Goal: find the biaxial strain in the (001) plane at which the volume per atom of NiPd5Ge3 (Amm2) reaches 14.82 Å³, within 0.01 Å³. We run SevenNet-l3i5 calculations in SevenNet. We can run the calculations only at -2.4, -1.6, -0.8 and 0 %.

The run at −0.8 % gives 14.89 Å³. We know that stretching a crystal usually gives it more volume. With the value too high, the next setting is −2.4 %, and it returns 14.77 Å³.

The linear estimate from the last two runs points to −1.73 %. We run at −1.6 %, the closest setting we have, and get 14.83 Å³. This is within the tolerance, so the search stops here.